The task is to find, among 10 crystals of two elements, one with a maximum zone-centre phonon frequency without LO shift of 540.8 cm⁻¹ ± 10.0 cm⁻¹. The candidates are calculated one after another with PBEsol in the unnamed plane-wave code.

The search is guided by the mean atomic mass, which is known for all candidates:

| candidate | structure | mean atomic mass (u) |
|---|---|---|
| TiIr7 | Fm-3m | 174.2 |
| InCu3 | Cu3Au type | 76.4 |
| TaAu2 | I4/mmm | 191.6 |
| Cu5Sn | R32 | 72.7 |
| MoSi2 | I4/mmm | 50.7 |
| PdPt | P4/mmm | 150.8 |
| V7Co | I4/mmm | 51.9 |
| Hf4O | Pm-3m | 146.0 |
| Nb2S5 | Pmmn | 49.4 |
| EuSn3 | Cu3Au type | 127.0 |

For crystals of two elements, earlier results suggest that a higher mean atomic mass usually comes with a lower maximum zone-centre phonon frequency without LO shift, so the choice follows that trend.

For PdPt, chosen first, the result is 216.1 cm⁻¹.

The result is below the target. The next candidate should have a lower mean atomic mass, and Nb2S5 (mean atomic mass 49.4 u) gives 542.3 cm⁻¹.

Since this value is within the tolerance of the target, the crystal is the one sought, found after two runs.